### A crystal with a chosen minimum direct gap from among crystals of two elements

Which of 14 crystals of two elements has a minimum direct gap of 2.5 eV, within 0.2 eV? We calculate the minimum direct gap one candidate at a time with r2SCAN in Quantum ESPRESSO. The geometries used here come from earlier relaxations with PBE. The mean atomic mass is already known for each candidate and is listed below.

| candidate | mean atomic mass (u) |
|---|---|
| AlN (NiAs type) | 20.5 |
| AuBr (I4_1/amd) | 138.4 |
| HfO2 (P4_2/nmc) | 70.2 |
| SiO2 (rutile) | 20.0 |
| TiO2 (P3_121) | 26.6 |
| ZnO (rock salt) | 40.7 |
| La2O3 (P-3m1) | 65.2 |
| Hf8O13 (R-3) | 77.9 |
| KCl (zinc blende) | 37.3 |
| WO3 (ReO3 type) | 58.0 |
| CuCl (rock salt) | 49.5 |
| RbBr (rock salt) | 82.7 |
| CsH (CsCl type) | 67.0 |
| AlN (rock salt) | 20.5 |

Since earlier results for crystals of two elements mostly pair a higher mean atomic mass with a smaller minimum direct gap, we choose candidates accordingly.

Starting with WO3, we obtain a minimum direct gap of 1.6 eV. The result is below the target. Next is ZnO, with a lower mean atomic mass of 40.7 u, giving 2.5 eV. This is the crystal we were after, which completes the search.